## Which pressure brings the lattice parameter a of LuPO4 (I4_1/amd) to its target value

The question for this part of the work was at what pressure the lattice parameter a of LuPO4 (I4_1/amd) comes to 6.7638 Å, within 0.0100 Å. We answered it with PBE+D3 calculations in CP2K. The calculations could only be carried out at 0, 5, 10 and 15 GPa, so the answer has to be read from these settings.

At 0 GPa, the first calculation returned 6.8500 Å.

The value obtained so far was too high, and since pressure usually shortens the lattice parameters, the search moved to 5 GPa, which gave 6.7598 Å.

The result matches the target of 6.7638 Å within the tolerance, and with two runs made the search was finished.

Interpolating between the runs, we estimate that exactly 6.7638 Å would be reached at about 4.78 GPa.